The volume per atom of Nb3VSe6 (P6_322) should come to 19.427 Å³, within 0.010 Å³. The strain along [1-100] under uniaxial stress that achieves this is sought with PBEsol in GPAW. Runs are possible only at 0, +0.75, +1.5 and +2.25 %.

A first calculation at 0 % returns 19.348 Å³. The value so far is too low. Since stretching a crystal usually gives it more volume, the next setting is +1.5 %. It gives 19.500 Å³.

The last two results, joined by a straight line, point to about +0.78 %. At +0.75 %, the closest setting, the value is 19.424 Å³. Close enough to 19.427 Å³. The search stops after three runs.

Every run mentioned so far is collected in the following table, first to last.

| strain (%) | volume per atom (Å³) |
|---|---|
| 0 | 19.348 |
| 1.5 | 19.500 |
| 0.75 | 19.424 |